Here we have 10 indium-doped crystals, and we want the one whose maximum gap near the Fermi level is 2.8 eV, within 0.1 eV. We'll compute maximum gap near the Fermi level candidate by candidate with PBEsol in VASP. From earlier calculations we already know the change in volume per atom for every candidate. The table lists them.

\begin{tabular}{lrrr}
\hline
candidate & crystal structure & defect & change in volume (\%) \\
\hline
GeSnN2 & Ima2 & In-doped, cell of 32 atoms & -0.326 \\
CaMgS2 & R-3m & In-doped, cell of 28 atoms & 2.135 \\
Cd2GeSnO6 & R3 & In-doped, cell of 40 atoms & 3.852 \\
Zn2Al3GaO8 & R-3m & In-doped, cell of 28 atoms & 3.907 \\
TiSn3SeS7 & Cm & In-doped, cell of 24 atoms & -0.490 \\
GeSn3O8 & P2/m & In-doped, cell of 24 atoms & 1.575 \\
Al2CdSe4 & I4\_1/amd & In-doped, cell of 28 atoms & 0.989 \\
CuSbS2 & Pnma & In-doped, cell of 32 atoms & 1.926 \\
BaSrTiSnO6 & I-4 & In-doped, cell of 40 atoms & 2.583 \\
ZnGa2O4 & spinel & In-doped, cell of 28 atoms & 3.782 \\
\hline
\end{tabular}

Looking at earlier results for indium-doped crystals, we see that a larger change in volume per atom usually comes with a larger maximum gap near the Fermi level. That tells us where to look. Our first calculation is for In-doped CaMgS2, and it gives 1.9 eV. Too low. Next is In-doped ZnGa2O4, whose change in volume per atom is larger at 3.782 %, and it gives 1.8 eV. So In-doped ZnGa2O4 took us further from the target, even though change in volume per atom said otherwise. Change in volume per atom is only a rough guide, and the search continues. Since the result is below the target, we pick In-doped Zn2Al3GaO8 with its larger change in volume per atom of 3.907 %. That gives 2.8 eV. This one meets the target of 2.8 eV within the tolerance, which makes it the crystal we were after.